We want to know at which share of Ta replaced by Hf the lattice parameter c of Ta3Si2Ge4 (C222) comes to 6.767 Å, allowing a deviation of 0.010 Å. Calculations with PBEsol in GPAW give the answer. Keep in mind that the settings are fixed in advance. Only 0, 33.3, 66.7 and 100 % can be used.

We start at 100 %. This gives 6.943 Å. The first run used a setting at one end of the range, and its value came out too high. Only settings on one side remain, so the next run uses 66.7 %. It gives 6.864 Å. A straight line through the last two runs reaches the target at about 26 %. The nearest available setting is 33.3 %, which gives 6.767 Å. That is close enough to 6.767 Å, and no further runs are needed.